The share of O replaced by S is sought at which the density of Na4SiGeO6 (Cm) comes to 2.67 g/cm³, to within 0.04 g/cm³. Runs use PBE with the unnamed code. The answer is limited to the computed settings, which are 0, 16.7, 66.7, 83.3 and 100 %.

The search begins at 100 % with a result of 2.12 g/cm³.

A value below the target at the end of the range leaves only one direction open. The run with 66.7 % comes next and gives 2.30 g/cm³.

Since the last step fell short in the right direction, the search moves on to 0 %. The result is 2.88 g/cm³.

A straight line through the last two runs reaches the target at about 24 %. The nearest available setting, 16.7 %, gives 2.66 g/cm³.

With this run the target of 2.67 g/cm³ is reached within the tolerance, after four runs in all.